Screening crystals that contain germanium for a chosen effective electron mass

Here the question was which of 12 crystals that contain germanium reaches an effective electron mass of 0.251 mₑ, to within 0.010 mₑ. The candidates were done one after another with GLLB-SC in GPAW. Before these calculations, the structures were relaxed with PBE, which is a different method from the one used for the values here. We already have the band gap of each candidate from previous calculations. They are:

```
candidate	structure	band gap (eV)
ZnGeO3	R3c	2.96
HfZn4Si2GeN8	P1	3.90
SiGeSnN4	P2_1/m	3.00
Si6Ge5Sn	Cm	0.53
SiGeN2O	P2_1	5.86
Si3GeO8	P2/m	5.95
Ge2SnN4	Cc	1.68
HfGeSn2O8	Imm2	3.51
SiGeN2O	Cm	5.59
SiGeN2O	Cc	5.96
Mg3ZnSi2Ge2N8	P1	4.83
HfSi2Ge2SnN8	Pm	3.21
```

Among crystals that contain germanium, a larger band gap has mostly gone with a larger effective electron mass in earlier results. I used that to guide the choice.

Starting with Mg3ZnSi2Ge2N8, the calculated effective electron mass is 0.298 mₑ. This is more than the target, which points toward a smaller band gap. HfZn4Si2GeN8, with 3.90 eV, gives 0.307 mₑ. The result for HfZn4Si2GeN8 moved away from the target, against the rule of thumb, so the band gap is not all that counts. The search goes on. Since the value was too high, the next candidate needed a smaller band gap. We took SiGeSnN4 (3.00 eV), which gave 0.282 mₑ. From a linear estimate based on the last two results, a band gap of about 1.88 eV is needed. Among the remaining crystals Ge2SnN4, at 1.68 eV, is nearest to that. It gives 0.163 mₑ. Drawing a straight line through the last two points, the target should lie near a band gap of 2.66 eV. The closest remaining candidate is ZnGeO3 at 2.96 eV, which gives 0.246 mₑ. That is close enough to 0.251 mₑ, so the search stops with this crystal.